Adjusting biaxial strain in the (001) plane to reach a chosen density in Sr3Ru2SnO9 (Cmmm)

At which biaxial strain in the (001) plane does the density of Sr3Ru2SnO9 (Cmmm) come to 6.207 g/cm³, within 0.010 g/cm³? Calculations with MACE-MPA-0, run in MACE, are used to settle this. Runs are possible only at the following settings: -1.5, -0.75, 0, +0.75 and +1.5 %.

A first calculation at 0 % yields 6.162 g/cm³. The value obtained so far is too low. Because stretching a crystal usually lowers its density, the search moves to -0.75 %, which gives 6.213 g/cm³. The result is within the tolerance, so the workflow accepts it and stops the search.